**Maximum zone-centre phonon frequency without LO shift of CaTiO3 (I4/mcm) as a function of strain along [110] under uniaxial stress**

We want to know the strain along [110] under uniaxial stress at which CaTiO3 (I4/mcm) has a maximum zone-centre phonon frequency without LO shift of 835.2 cm⁻¹, to within 0.5 cm⁻¹. The runs below were done with PBEsol in the unnamed code. Results can be looked up for the settings -1.5, -0.75, 0, +0.75 and +1.5 %, but not for any intermediate setting.

We start at 0 %, which gives 828.5 cm⁻¹. This value is too low. With only one run we cannot tell in which direction to move, so we try +1.5 % next and get 824.8 cm⁻¹.

This step took us away from the target, so we go to the other side, to −1.5 %. The result is 835.3 cm⁻¹. That is close enough to the target of 835.2 cm⁻¹, and the search ends after three runs.

The table below lists every run described above, in the order in which it was made.

```
strain (%)	max. phonon at Γ, no LO shift (cm⁻¹)
0	828.5
1.5	824.8
-1.5	835.3
```